Calculations with LDA in CP2K serve to find the biaxial strain in the (001) plane that brings the density of SiGe5 (Imm2) to 5.06 g/cm³, to within 0.01 g/cm³. Calculations are available only at -0.75, 0, +0.75 and +1.5 %, so the answer must be chosen from these settings.

The search begins at +1.5 % with a value of 4.96 g/cm³.

It is known that stretching a crystal usually lowers its density. The present value is too low, so the search moves to 0 % and obtains 5.06 g/cm³. With this result inside the tolerance, the search stops.